## Screen of crystals that contain gallium by effective electron mass

Among 11 crystals that contain gallium, one with an effective electron mass within 0.020 mₑ of 0.279 mₑ is sought. Calculations with PBEsol in FLEUR MaX-R8.1 are run for one candidate at a time. These calculations start from structures that had already been relaxed with PBE. Earlier calculations give the minimum direct gap for every candidate, as listed here.

| candidate | minimum direct gap (eV) |
|---|---|
| GaP (wurtzite) | 1.200 |
| AlGaInN3 (P3m1) | 1.720 |
| AlGaInP3 (Imm2) | 1.274 |
| AlGaAg2Se4 (I-4) | 0.541 |
| AlGaCu2O4 (P-3m1) | 1.866 |
| Be2GaN2Cl (P-6m2) | 1.082 |
| YGa2N3 (Immm) | 0.750 |
| ScAlGaN3 (Imm2) | 1.986 |
| Sc3GaN4 (R-3m) | 1.528 |
| YGa2N3 (P-3m1) | 1.317 |
| GaN (wurtzite) | 1.668 |

Guided by earlier results for crystals that contain gallium, the search assumes that a larger minimum direct gap mostly means a larger effective electron mass.

The first candidate is AlGaCu2O4, and its effective electron mass comes out as 0.521 mₑ.

That is too high, so a crystal with a smaller minimum direct gap comes next: AlGaInP3, with 1.274 eV. It gives 0.123 mₑ.

The last two results, joined by a straight line, point to a minimum direct gap near 1.506 eV. Next is Sc3GaN4, whose minimum direct gap of 1.528 eV is the closest remaining. The result is 0.337 mₑ.

Following a straight line through the previous two results, a minimum direct gap of about 1.459 eV should hit the target. The candidate nearest to that is YGa2N3 (P-3m1) (1.317 eV), giving 0.282 mₑ.

That makes it the crystal sought, and the search stops after four runs.